## Searching among films with (101) faces for a prescribed ionisation energy

Which of 10 films with (101) faces has an ionisation energy of 4.8 eV, within 0.1 eV? We calculate the ionisation energy one candidate at a time with PBE in CP2K.

Previous calculations provide the following values of band gap for the candidates:

| candidate | crystal structure | film | band gap (eV) |
|---|---|---|---|
| Hf3Se2O4(101) | – | 9 Å, Se at the surface | 1.490 |
| HfO2(101) | P4_2/nmc | 11.9 Å | 4.255 |
| TiO2(101) | rutile | 12.5 Å | 1.903 |
| Ba3Zn6As4P2(101) | – | 12 Å, P at the surface | 0.425 |
| KInTe2(101) | I4/mcm | 11.4 Å | 1.267 |
| Bi2SeO2(101) | I4/mmm | 11.2 Å | 1.231 |
| Li4WO4(101) | I4/m | 5.9 Å | 1.356 |
| Hf3S2O4(101) | – | 9 Å, S at the surface | 2.515 |
| BaZn2As2(101) | – | 12 Å, As at the surface | 0.391 |
| CO2(101) | P4_12_12 | 9.9 Å | 4.658 |

The choice of the next candidate follows a trend seen in earlier results for films with (101) faces: a larger band gap mostly accompanies a higher ionisation energy.

We start with Hf3S2O4(101), which gives 7.3 eV. To lower the result, the search moves to a smaller band gap with Ba3Zn6As4P2(101) (0.425 eV), which gives 4.3 eV. This is too low, so a crystal with a larger band gap follows: Bi2SeO2(101), with 1.231 eV. It gives 4.7 eV. After three runs, this crystal is identified as the one sought.